The goal is the biaxial strain in its plane at which HfTaSe2S2 (single layer) has a film height of 3.176 Å, to within 0.007 Å. Runs use PBEsol in Quantum ESPRESSO. Runs are restricted to 0, +1.2, +2.4 and +4.8 %, and no other settings can be requested.

We start at +2.4 % and obtain 3.243 Å.

The result lies above the target. To find the direction, a second run at +4.8 % follows, giving 3.175 Å. The result lies within the tolerance, and the search ends after two runs.